Calculations at the PET-MAD-S 1.6 level in UPET 0.3.1 were used to locate the biaxial strain in the (001) plane at which Ba2CaWO6 (Fm-3m) attains a mean nearest-neighbour distance of 2.1480 Å, to within 0.0010 Å. Runs can be carried out only at -1.6, -0.8, 0, +0.8 and +1.6 %, with no intermediate settings.

We began at 0 %, which yields 2.1689 Å. It is known that stretching a crystal usually moves its atoms apart. As the value reached so far is too high, the search moves to the side this points to, where -0.8 % gives 2.1585 Å. According to a linear estimate from the last two runs, the target is reached at about -1.61 %. At -1.6 %, the closest available setting, we find 2.1481 Å. This value is within the tolerance, so the search ends after three runs.

Each of the runs mentioned above appears in the table below, which preserves the order of execution.

| strain (%) | mean nearest-neighbour distance (Å) |
|---|---|
| 0 | 2.1689 |
| -0.8 | 2.1585 |
| -1.6 | 2.1481 |